Calculations with PBEsol in VASP were run to find the strain along [100] under uniaxial stress that brought the density of TaVC2 (I4_1/amd) to 10.66 g/cm³ within 0.02 g/cm³. Runs were restricted to -2, -1, 0, +1 and +2 %.

The first run, at +2 %, gave 10.49 g/cm³.

Because stretching a crystal usually lowers its density, and because the value so far was too low, the search continued with 0 %. This run gave 10.63 g/cm³.

The last step went the right way but not far enough, so the next run was at -2 %. It gave 10.78 g/cm³.

The target lay between the results at -2 % and 0 %, so -1 % was run next. It gave 10.71 g/cm³.

The search was closed with no setting inside the tolerance. Results for -1 % and 0 %, which were neighbours in the available set, lay on either side of 10.66 g/cm³. 0 % gave the closer value, 10.63 g/cm³. A straight-line fit between them reached the target at approximately -0.4 %.